# Determination of the thickness of a film with (100) faces that sets the ionisation energy of Li2HfO3 (C2/m)

The task is to find the thickness of a film with (100) faces at which the ionisation energy of Li2HfO3 (C2/m) reaches 5.953 eV, within 0.009 eV. This is determined by calculations with rVV10 in VASP. All calculations used geometries relaxed beforehand with LDA. Runs are limited to 4.7, 9.3, 14 and 18.7 Å.

The first run, at 9.3 Å, gives 6.114 eV.
The result exceeds the target. A second run at 18.7 Å, needed to establish the direction, yields 6.123 eV.
Reversing the direction, a run at 4.7 Å gives 5.951 eV.
This meets the target of 5.953 eV within the tolerance, and the search stops here.

The runs described above are listed below in the order in which they were performed.

| thickness (Å) | ionisation energy (eV) |
|---|---|
| 9.3 | 6.114 |
| 18.7 | 6.123 |
| 4.7 | 5.951 |